Finding the pressure at which NaMoS3 (cubic perovskite) reaches a target density

Calculations with MACE-MPA-0 in MACE 0.3.16 are used to locate the pressure at which NaMoS3 (cubic perovskite) has a density of 3.451 g/cm³, within 0.010 g/cm³. Calculations are available only at 0, 1.5, 3 and 6 GPa.

A first calculation at 6 GPa yields 3.612 g/cm³.
It is known that pressure raises the density. Given a result that is too high, the search continued with 1.5 GPa, which gave 3.445 g/cm³.
This lies within the tolerance, and the search ends after two runs.
By interpolation between the runs, the setting for exactly 3.451 g/cm³ is about 1.66 GPa.